This search goes through 11 crystals of space group R-3, one at a time, until one shows a band gap of 2.540 eV within 0.200 eV. Method: rSCAN in VASP. The crystal structures had been relaxed with PBEsol before these calculations.

Candidates with their known mean atomic mass:

```
candidate   mean atomic mass (u)
BaBiO3                        79
SnPb6S7                      113
MgGeO3                        29
Sn                           119
Ge                            73
SnPb6Se7                     137
Mg6TeSeO12                    27
VInO3                         43
LiNbO3                        30
SnPb6Te7                     161
CaZnC2O6                      23
```

The choice follows earlier results for crystals of space group R-3: those with a higher mean atomic mass mostly have a smaller band gap.

A first calculation for Ge gives 0.000 eV.

That is below the target, so the next candidate should have a lower mean atomic mass: CaZnC2O6, whose mean atomic mass is 23 u. It gives 4.713 eV.

Linear estimate from the last two results: a mean atomic mass of about 46 u. Next is VInO3 (43 u), the closest left, with 2.611 eV.

That matches the target of 2.540 eV within the tolerance. Search done after three runs.